The target is a density of 4.554 g/cm³ for Si2Ge3Sn (Imm2), with a tolerance of 0.010 g/cm³. Runs with GFN1-xTB in tblite are made at different values of the biaxial strain in the (001) plane until it is met. Calculations are available only at -2.4, -1.2, 0, +1.2 and +2.4 %.

The initial run is made at +2.4 % and gives 4.359 g/cm³.

The value so far is too low. It is known that stretching a crystal usually lowers its density. The next run therefore uses +1.2 %, which gives 4.403 g/cm³.

The last two runs define a straight line that meets the target at roughly −2.9 %. The setting −2.4 % lies closest to this. It gives 4.551 g/cm³.

This lies within the tolerance of the target, and the search ends.

All runs discussed so far are collected in the following table, in the order of their execution.

| strain (%) | density (g/cm³) |
|---|---|
| 2.4 | 4.359 |
| 1.2 | 4.403 |
| −2.4 | 4.551 |